For HfSnS4 (P3m1), the shear strain between [1-100] and [11-20] is varied until the band gap comes to 1.89 eV within 0.01 eV, with each run calculated by HSE06@PBE in GPAW. As input, the calculations used structures previously relaxed with r2SCAN+D3(BJ). At present, the calculations can be carried out at 0, +0.75, +1.5 and +2.25 % only.

The first run, at 0 %, gives 2.05 eV. Starting from an end setting gave a result that is too high. The search therefore proceeds in the one direction left open, to +1.5 %, where the result is 1.94 eV. Next, +2.25 % is chosen as the setting nearest to +2.18 %, where a straight line through the last two runs meets the target. It gives 1.89 eV. At +2.25 %, the result of 1.89 eV lies within the tolerance, so the search ends after three runs.